Finding the strain along [0001] under uniaxial stress that gives Li2NbBiO6 (R3) a target density

The aim is to find the strain along [0001] under uniaxial stress that brings the density of Li2NbBiO6 (R3) to 6.081 g/cm³, with a tolerance of 0.010 g/cm³. Runs were done with LDA in VASP. Calculations can be carried out at -1, 0, +1 and +2 % only.

A first calculation was made at 0 %, giving 6.051 g/cm³.

The value so far is too low. Since stretching a crystal usually lowers its density, the next run uses -1 %, which gives 6.099 g/cm³.

Between the adjacent settings -1 % and 0 %, the result passes through the target of 6.081 g/cm³, but both values miss it by more than the tolerance. The best available setting is therefore -1 %, with 6.099 g/cm³. A linear estimate puts the crossing at about -0.6 %.